Using WC in FLEUR MaX-R8.1, we go through 14 crystals that contain magnesium one by one, looking for a band gap of 2.299 eV within 0.100 eV. We took structures that had already been relaxed with PBEsol. Below is the mean atomic mass for all candidates, known before the search starts.

```
candidate   structure  mean atomic mass (u)
MgScAg2       Heusler                    71
MgTa3           Pm-3n                   142
MgReBiSb       I4/mmm                   135
Mg2AlAgSe4      I-42m                    62
SrMgSO            R3m                    40
MgCdHgS3         P3m1                    72
KMgBi          P4/nmm                    91
Mg2SeS           R-3m                    40
YMg         CsCl type                    57
Mg2RuH6         Fm-3m                    17
MgCd2Te3         P3m1                   105
Mg2CuSn         F-43m                    58
Mg5In             R32                    39
CaMg2S3         P-3m1                    31
```

Past results for crystals that contain magnesium point the way: a higher mean atomic mass has mostly come with a smaller band gap, and the choice follows from that.

Our first calculation is for Mg2RuH6 and gives 2.994 eV. The value lies above the target, and SrMgSO, whose mean atomic mass of 40 u is higher, is tried next. The result is 2.244 eV. This is the crystal we were looking for, so the search stops here.